The goal is an in-plane stress of 1.3 GPa for Zn4HgTeSe4 (Imm2), give or take 0.2 GPa. The question is what biaxial strain in the (001) plane gets there. We use Stillinger-Weber calculations in LAMMPS to find out. Runs were possible at a fixed set of settings only. These were -2.4, -1.2, +1.2 and +2.4 %.

We start at −1.2 %. The result is −1.3 GPa. It is known that more stretching needs more tensile stress. With the value too low, the search turns to +2.4 %. The result there is 2.2 GPa. Fitting a straight line to the last two runs gives about +1.5 %. So the next run is at +1.2 %. It gives 1.2 GPa. That meets the target of 1.3 GPa, so the search is over.

For reference, the table shows each run from the search above, in the order they were made.

\begin{tabular}{lr}
\hline
strain (\%) & in-plane stress (GPa) \\
\hline
-1.2 & -1.3 \\
2.4 & 2.2 \\
1.2 & 1.2 \\
\hline
\end{tabular}